Finding the share of Hf replaced by Nb that gives HfTe2 (CdI2 type) a target lattice parameter c

For HfTe2 (CdI2 type), we seek the share of Hf replaced by Nb at which the lattice parameter c equals 6.7340 Å within 0.0060 Å, using rev-vdW-DF2 calculations in VASP 6.6.1. For reference, the available settings are 0, 33.3, 66.7 and 100 %, and no others.

The first run, at 0 %, gives 6.6708 Å. Since the first run already used the outermost setting and fell short, only one side of the range is left to try. With 66.7 %, the value comes out at 6.7366 Å. The value is now close enough to 6.7340 Å, and the search ends after two runs.